Which strain along [110] under uniaxial stress puts the volume per atom of SnO (P4/nmm) at 17.11 Å³, within 0.02 Å³? Calculations with r2SCAN+D3(BJ) in the unnamed code settle it. Runs are only available at -3, -2, -1 and 0 %.

Starting at 0 %: 17.22 Å³. Since stretching a crystal usually gives it more volume and the value so far is too high, −1 % is the next setting to try. It gives 17.11 Å³. That is close enough, so the search stops after two runs.